# Determination of the pressure that sets the change in volume per atom of GaInCu2O4 (P-3m1)

This search looks for the pressure that gives GaInCu2O4 (P-3m1) a change in volume per atom of -5.8 %, allowing 0.3 %. All runs are done in VASP with PBEsol. The settings at which a run can be performed are 3, 6, 9 and 12 GPa, and no intermediate values are available.

Starting point: 3 GPa, with a result of -2.1 %.

The first run used the outermost setting and gave a value that is too high. Only settings on one side remain, so the next run uses 9 GPa. It gives -5.7 %. This meets the target of -5.8 % within the tolerance, and the search is complete after two runs.